For Al2GaAs3 (P3m1), the biaxial strain in the (0001) plane that gives a density of 4.22 g/cm³ within 0.01 g/cm³ is determined with PBEsol, using VASP 6.6.1. Runs are possible only at the following settings: -2.4, -1.2, 0, +1.2 and +2.4 %.

The initial calculation is performed at −1.2 % and yields 4.30 g/cm³.

Because stretching a crystal usually lowers its density, and the value so far is too high, the search was moved to 0 %. A value of 4.22 g/cm³ was found. This lies within the tolerance of the target, and the search is stopped here.